For ZrSnSeS3 (P3m1), the pressure is sought at which a volume per atom of 20.9 Å³ is obtained, with a tolerance of 0.1 Å³. All runs were carried out with PBE+D3(BJ) in VASP. Runs are possible at 0, 1.5, 3, 4.5 and 6 GPa only, and no other settings were considered.

A first run at 0 GPa gives 23.0 Å³.

It is known that pressure lowers the volume per atom. With the value so far too high, 1.5 GPa was therefore calculated next, giving 22.1 Å³.

A straight line through the last two results reaches the target at about 3.5 GPa. The nearest available setting, 3 GPa, gives 21.4 Å³.

The last two runs define a straight line that meets the target near 4.1 GPa. The closest setting that can be used is 4.5 GPa, which gives 20.9 Å³.

Since the deviation from 20.9 Å³ is within the tolerance, this setting was accepted and the search was terminated after four runs.